Which of these 13 crystals that contain aluminium comes to a transverse speed of sound of 5.8 km/s, within 0.1 km/s? Each is calculated in turn with PET-MAD-S 1.6 using UPET 0.3.1. The candidates and their known mean atomic masses are as follows.

```
candidate      structure  mean atomic mass (u)
Al3GaIn2P6          P31m                    47
Al5InN6           P4/mmm                    28
Al5GaIn2As5N3         Pm                    53
NbAlC                R3m                    44
Ti4Al3            P6_3/m                    39
Al3Ga2InP6          P31m                    43
Al3In3Sb5P          P3m1                    89
ScAl2GaN4           P3m1                    28
Al2Ga2P3N             Pm                    38
AlGa4Sb5             R3m                    91
YAl2InN4            P3m1                    39
TiAlIrRu            P4mm                    92
Al3CuRu2          P4/mmm                    58
```

Among crystals that contain aluminium, a higher mean atomic mass has mostly gone with a lower transverse speed of sound in earlier results, and the search uses this.

Starting with Al3CuRu2, we obtain a transverse speed of sound of 3.7 km/s.

Too low. The next candidate should have a lower mean atomic mass, so we take Al5InN6 (28 u). Its result is 5.8 km/s.

With a value this close to the target of 5.8 km/s, this crystal is the answer, found after two runs.